# Finding the biaxial strain in the (0001) plane that sets the density of Bi2TeI (R-3m)

Calculations with SevenNet-l3i5+D3(BJ) in SevenNet 0.13.0 are used to locate the biaxial strain in the (0001) plane at which the density of Bi2TeI (R-3m) equals 7.780 g/cm³ to within 0.008 g/cm³. Runs are available only at -2.4, -1.6, -0.8 and 0 %.

Run 1 at 0 %: 7.617 g/cm³. The last result is too low. Given that stretching a crystal usually lowers its density, the search continues with -0.8 %. The result there is 7.667 g/cm³. A linear estimate from the last two runs puts the target near -2.61 %. The closest setting available is -2.4 %, and it yields 7.776 g/cm³. With 7.776 g/cm³ at -2.4 %, the target of 7.780 g/cm³ is reached after three runs.